# Matching a target density within crystals that contain oxygen

This entry searches 11 crystals that contain oxygen for one whose density is 5.841 g/cm³ to within 0.200 g/cm³. Candidates are calculated one after another with MACE-MPA-0, using MACE.

Already known for all of them, the mean atomic mass is shown in the following table.

| candidate | mean atomic mass (u) |
|---|---|
| AlPO4 (C222_1) | 20 |
| ScRu2BiO6 (R3) | 55 |
| La3YAl4O12 (Im-3m) | 40 |
| LaTiO3 (cubic perovskite) | 47 |
| Cu6PbO5 (I4mm) | 56 |
| Ta2FeO6 (P4_2/mnm) | 57 |
| Ca2Bi2O5 (P2_1/c) | 64 |
| PbSb2S3O3 (Cm) | 66 |
| SrHf2PbO6 (P4/mmm) | 75 |
| Na2SnAsCO7 (P2_1/m) | 30 |
| La2VAlO6 (P4/mmm) | 45 |

Earlier results for crystals that contain oxygen point to a tendency for the density to be higher when the mean atomic mass is higher, and the search makes use of this. The first candidate is La2VAlO6, with a calculated density of 6.394 g/cm³. Since the result lies above the target, the next candidate should have a lower mean atomic mass. The crystal La3YAl4O12, with 40 u, gives 6.135 g/cm³. A straight line through the last two results puts the target at a mean atomic mass of about 34 u. Of the candidates left, Na2SnAsCO7 comes nearest, at 30 u, and gives 3.335 g/cm³. The search ends here without a match. Taken together, the results so far and the rule that guided the search place the mean atomic mass of the wanted crystal between 30 u and 40 u, yet none of the untried candidates falls in that range. The closest value found was that of La3YAl4O12, at 6.135 g/cm³.